Task: among 12 crystals that contain silver, find one with a density of 7.2 g/cm³ (tolerance 0.3 g/cm³). Method: LDA, in ABINIT, one candidate per run. Already available for all candidates is the mean atomic mass:

```
candidate      structure  mean atomic mass (u)
Mg4TlAg3           Im-3m                    78
InAg3         Cu3Au type                   110
MgAgAs      half-Heusler                    69
AgS          zinc blende                    70
MgAgBi      half-Heusler                   114
AgBr         zinc blende                    94
Cs2AgSbCl6         Fm-3m                    71
AgIr3             P4/mmm                   171
HfAg              P4/nmm                   143
CdAgSb      half-Heusler                   114
AgMo3             P4/mmm                    99
LiAgO       half-Heusler                    44
```

For crystals that contain silver, earlier results indicate that mean atomic mass and density mostly rise together: a higher mean atomic mass usually means a higher density. The next candidate is picked on this basis.

1. First, AgS. Result: 5.5 g/cm³.
2. Since the last result is too low, the next candidate has a higher mean atomic mass: Mg4TlAg3, at 78 u, giving 7.2 g/cm³.

This crystal is the one sought, and the search ends.